Locating a wanted formation energy among crystals that contain palladium

Calculations with MACE-MPA-0 in MACE are used to search 11 crystals that contain palladium for one whose formation energy comes to −0.18 eV/atom, allowing a deviation of 0.03 eV/atom, with one candidate calculated at a time.

Earlier calculations have already provided the volume per atom for every candidate, and these values are collected below.

<table>
<tr><th>candidate</th><th>volume per atom (Å³)</th></tr>
<tr><td>Pd4SeS7 (R3)</td><td>17.81</td></tr>
<tr><td>PdPtBiSb (P3m1)</td><td>22.39</td></tr>
<tr><td>NiPdRh4S8 (F-43m)</td><td>17.07</td></tr>
<tr><td>BaPdS2O (Cmcm)</td><td>20.84</td></tr>
<tr><td>SrZrGa4Pd4 (P4mm)</td><td>18.83</td></tr>
<tr><td>FePd2Pt3 (Pmmm)</td><td>15.04</td></tr>
<tr><td>PdS (rock salt)</td><td>16.23</td></tr>
<tr><td>FePd (WC type)</td><td>14.11</td></tr>
<tr><td>CoPd (WC type)</td><td>13.45</td></tr>
<tr><td>Cu3Pd (P6_3/mmc)</td><td>12.90</td></tr>
<tr><td>CoAg5Pd3Sn3 (P3m1)</td><td>17.73</td></tr>
</table>

Among crystals that contain palladium, a larger volume per atom has mostly gone together with a lower formation energy in earlier results, which provides a guide for the search.

1. The first crystal calculated is CoPd, which gives 0.10 eV/atom.
2. The result is too high, so a candidate with a larger volume per atom is needed, and PdS, at 16.23 Å³, gives −0.15 eV/atom.

With this result, the crystal in question is identified as the one that was sought, after two runs in total.